### Screening of crystals of space group Pm that contain silicon for a target density of states near the Fermi level

The task is to find which of 11 crystals of space group Pm that contain silicon has a density of states near the Fermi level of 0.51 states/eV per atom, within 0.02 states/eV per atom. Single-candidate runs with revPBE in GPAW 26.7.0 are used. The crystal structures were relaxed beforehand with PBE. Each candidate is listed with its mean atomic mass, which is already known.

```
candidate    mean atomic mass (u)
CoPt3Si3Ge                 100.13
Zr2Mo2Si3Ge                 66.40
Co2Ni2Si3Ge                 49.02
CoPd2PtSi4                  72.40
CoPd3Si3Ge                  66.88
Ni2Pt2Si3Ge                 83.05
Ni3PtSi4                    60.44
VCo2Ni2Si3                  46.31
Co2Ni2PtSi3                 64.32
Zr2Ta2Si3Ge                 87.65
Pt3IrSi2Ge2                122.36
```

Among crystals of space group Pm that contain silicon, a higher mean atomic mass mostly goes with a lower density of states near the Fermi level, according to earlier results. The choice of the next candidate follows this trend.

Starting with Zr2Ta2Si3Ge gives 0.45 states/eV per atom. The result is too low. Ni2Pt2Si3Ge, with a lower mean atomic mass of 83.05 u, follows and gives 0.27 states/eV per atom. With Ni2Pt2Si3Ge the result moved away from the target. The dependence on mean atomic mass is only approximate, and further candidates are tried. Since the result falls short of the target, the search turns to Co2Ni2Si3Ge, whose mean atomic mass is lower, at 49.02 u. Its result is 0.38 states/eV per atom. Below target, so the next choice is VCo2Ni2Si3, with a lower mean atomic mass of 46.31 u. It yields 0.50 states/eV per atom. With a deviation from 0.51 states/eV per atom inside the tolerance, this crystal is the one sought.